HfTaSe4 (P-3m1): mean nearest-neighbour distance controlled by biaxial strain in the (0001) plane

A series of r2SCAN+D3(BJ) calculations with VASP 6.6.1 was used to identify the biaxial strain in the (0001) plane at which the mean nearest-neighbour distance of HfTaSe4 (P-3m1) comes to 2.637 Å, within 0.001 Å. Calculations are available only at the following settings: 0, +0.5, +1 and +1.5 %.

At +0.5 %, the calculation gives 2.630 Å. Because stretching a crystal usually moves its atoms apart, a value that is too low indicates on which side the target lies. The next run was therefore made at +1.5 % and yielded 2.638 Å. This lies within the tolerance of the target value, and the search therefore stops here. Interpolation between the calculated points places the exact value of 2.637 Å near +1.375 %.